## How a crystal with a target band gap is picked out from crystals that contain strontium

Among 11 crystals that contain strontium, the one with a band gap of 3.684 eV is to be found, to within 0.100 eV. The candidates are calculated one at a time in FLEUR MaX-R8.1 with LDA. The crystal structures used here had been relaxed beforehand with a different method, r2SCAN. The following table lists the mean atomic mass of each candidate, which is already known.

\begin{tabular}{lr}
\hline
candidate & mean atomic mass (u) \\
\hline
SrAg2Se2 (P-3m1) & 92.3 \\
Sr4La (R-3m) & 97.9 \\
Sr6BiSbN2 (Fm-3m) & 88.4 \\
SrAg2Te2 (P-3m1) & 111.7 \\
Sr3BiN (Pm-3m) & 97.2 \\
SrPd2 (cubic Laves) & 100.2 \\
Sr2MgTeO6 (Fm-3m) & 42.3 \\
SrCd2As2 (P-3m1) & 92.5 \\
SrS (rock salt) & 59.8 \\
SrCu2As2 (I4/mmm) & 72.9 \\
SrTiO3 (R-3) & 36.7 \\
\hline
\end{tabular}

Earlier results for crystals that contain strontium show that those with a higher mean atomic mass mostly have a smaller band gap. This is used to guide the choice of the next candidate.

To begin with, the band gap of SrS is calculated. It is 2.295 eV. This result is too low, so a crystal with a lower mean atomic mass is chosen next: SrTiO3, whose mean atomic mass is 36.7 u. It gives 3.640 eV. The crystal that was sought has thus been found.